The aim was to find the thickness of a film with (11-20) faces for which the surface energy of InAlN2 (R3m) equals 1.494 J/m² to within 0.009 J/m². To this end, PBE calculations were run with VASP 6.6.1. Only the settings 5, 6.7, 8.3 and 10 Å can be used for the runs.

The search was started at 8.3 Å. The result was 1.346 J/m². With the value below the target and only one run available, a second point was required. At 10 Å, 1.309 J/m² was obtained. Since the change moved the result away from the target, the setting was taken to the other side, to 6.7 Å. It yielded 1.352 J/m². The previous change proved too small. Proceeding in the same direction, a run at 5 Å was carried out and yielded 1.494 J/m². The tolerance is met, and the search is concluded with four runs in total.

The complete sequence of runs is given in the following table.

| thickness (Å) | surface energy (J/m²) |
|---|---|
| 8.3 | 1.346 |
| 10 | 1.309 |
| 6.7 | 1.352 |
| 5 | 1.494 |